The candidates are 13 films that contain oxygen. The goal is an ionisation energy of 7.6 eV, within 0.2 eV. Each candidate is calculated separately with PBE in Quantum ESPRESSO 7.5. The table below gives the known mean nearest-neighbour distance of each candidate. The values are taken from earlier calculations.

```
candidate,crystal structure,film,mean nearest-neighbour distance (Å)
BaHgO2(11-20),R-3m,8.4 Å,2.128
Sr2TiSnO6(100),I4/m,11.3 Å,2.059
Cs2O(11-20),R-3m,6.4 Å,2.641
LuNbO4(001),P2/c,7.8 Å,1.935
ZrHfO4(010),Pmmn,5.4 Å,2.067
Y2O3(0001),R-3c,5.0 Å,2.112
KSeClO3(001),–,"7 Å, Se at the surface",1.822
ZnSn2O5(001),Cmcm,5.2 Å,1.983
ZnO(001),rock salt,10.8 Å,2.154
ScInO3(100),C2/m,11.5 Å,2.092
Ti2N2O(110),Cmc2_1,5.2 Å,1.813
SiO2(001),rutile,6.7 Å,1.715
HfSiO4(10-10),P6_3mc,5.1 Å,1.697
```

Earlier results for films that contain oxygen show that those with a larger mean nearest-neighbour distance mostly have a lower ionisation energy. This guides the choice of candidates. ZnO(001) is calculated first. It gives 5.2 eV. The value falls short of the target. A crystal with a smaller mean nearest-neighbour distance is chosen next: Ti2N2O(110), at 1.813 Å. It gives 4.9 eV. The rule of thumb fails for Ti2N2O(110), whose result moved away from the target. This shows that the mean nearest-neighbour distance does not explain everything. The search proceeds. Since the value is too low, the next crystal needs a smaller mean nearest-neighbour distance. HfSiO4(10-10) has a mean nearest-neighbour distance of 1.697 Å. Its calculated value is 7.6 eV. The target of 7.6 eV is met by this crystal. The search stops after three runs.